We run GPAW 26.7.0 with r2SCAN+D3(BJ) on PbI2 (P6_3mc) and change the number of layers until the minimum direct gap lands on 2.89 eV, within 0.03 eV. The settings we can actually compute are 1, 2, 3 and 4 layers, and that is the full list.

The first run, at 3 layers, gives 2.76 eV. We're below the target, but with a single run we can't tell which direction helps. So we run at 1 layer and get 3.29 eV.

With the target trapped between 1 layer and 3 layers, we run 2 layers next, which gives 2.89 eV. We now hit 2.89 eV within the tolerance, which finishes the search after three runs.